### Determination of the biaxial strain in the (10-10) plane at which WS2 (R3m) attains a target strain normal to the plane

The aim was to find the biaxial strain in the (10-10) plane for which the strain normal to the plane of WS2 (R3m) equals 1.15 % to within 0.10 %. To this end, SevenNet-l3i5+D3(BJ) calculations were run with SevenNet 0.13.0. Only the settings -2, -1, +1 and +2 % can be used for the runs.

The first run, at -1 %, gave 0.54 %.

A value that is too low has been obtained up to this point. Since a crystal that is stretched in a plane usually gets thinner across it, the setting -2 % is selected next, and the result is 1.14 %. The target of 1.15 % is thus met within the tolerance, and the search is ended after two runs.